The search covers 15 crystals of space group P3m1. Sought: an elastic constant C33 of 165.9 GPa within 10.0 GPa, calculated with MACE-MPA-0 in MACE, one candidate per run. Candidates and their volume per atom from prior calculations:

```
candidate   volume per atom (Å³)
TiTa2Co8Mo                12.529
YAlAsN                    20.689
InAgSe2                   29.288
ZnBe3Se2S2                17.636
MgCd2SnO4                 15.992
LuY2ScO6                  12.956
Zn4TeSe2S                 24.269
LiCrAsI                   22.425
CoCuSbAs                  16.532
ZrHfNb2N4                 11.307
AlInSbN                   22.254
Mg3Te2Se                  31.791
TiMnAsP                   15.525
NbWC                      13.141
GaIn2AsP2                 25.733
```

Earlier results for crystals of space group P3m1 show that a larger volume per atom mostly goes with a lower elastic constant C33. This guides the choice of the next candidate.

For LuY2ScO6, calculated first, the result is 184.0 GPa. The result is too high. The next candidate is NbWC, with a larger volume per atom of 13.141 Å³. It gives 402.6 GPa. Against the rule of thumb, NbWC lands further from the target. The volume per atom alone does not decide the result. A larger volume per atom should lower the result. Candidate Zn4TeSe2S (24.269 Å³) gives 107.7 GPa. A straight line through the last two results puts the target at a volume per atom of about 22.073 Å³. Nearest among those left: AlInSbN (22.254 Å³), giving 122.3 GPa. A linear estimate through the last two points gives a volume per atom of about 16.237 Å³. Candidate MgCd2SnO4 (15.992 Å³) is nearest and gives 163.0 GPa. This crystal is the one sought. Search complete.